# The biaxial strain in the plane normal to [001] at which Cu2ZnSnS4 (I-4) attains a prescribed energy above the undeformed crystal

Calculations with PBE in the unnamed code are used to find the biaxial strain in the plane normal to [001] at which the energy above the undeformed crystal of Cu2ZnSnS4 (I-4) matches 2.5 meV/atom, with a tolerance of 0.4 meV/atom. Runs were possible at +0.75, +1.5, +2.25 and +3 % only, and the discussion below is confined to these settings.

As a starting point, the calculation at +2.25 % gives 5.0 meV/atom. At +1.5 %, the calculation gives 2.3 meV/atom. This setting was selected because the preceding value was too high and because the energy rises as the crystal is deformed further. As this value is within the tolerance of the target, the search is concluded, having required two runs in total.